The search covers 10 crystals that contain antimony. Goal: an effective electron mass of 0.40 mₑ, within 0.01 mₑ. Each candidate is run separately with PBEsol in VASP 6.6.1. For each candidate, earlier calculations have already given the band gap:

| candidate | structure | band gap (eV) |
|---|---|---|
| Al4GaSb5 | Imm2 | 0.91 |
| NaSbO2 | C2/c | 1.23 |
| ZnSiSbAs | I2_12_12_1 | 0.29 |
| Li2SbAsO6 | R3 | 3.18 |
| Al3InSb3As | Cm | 0.32 |
| Ca12Bi2Sb3PO3 | Fmm2 | 0.84 |
| Al5InSb2As4 | C222 | 0.89 |
| Cd2Si2SbAs3 | C2 | 0.32 |
| Al5Sb3Te3 | Pmm2 | 0.75 |
| B4Sb2AsP | I-42m | 0.62 |

For crystals that contain antimony, a larger band gap has mostly come with a larger effective electron mass in earlier results, and the choice uses this.

First up: ZnSiSbAs. Result: 0.04 mₑ. Too low. A crystal with a larger band gap comes next: NaSbO2, at 1.23 eV. It gives 0.40 mₑ. This is the crystal that was looked for.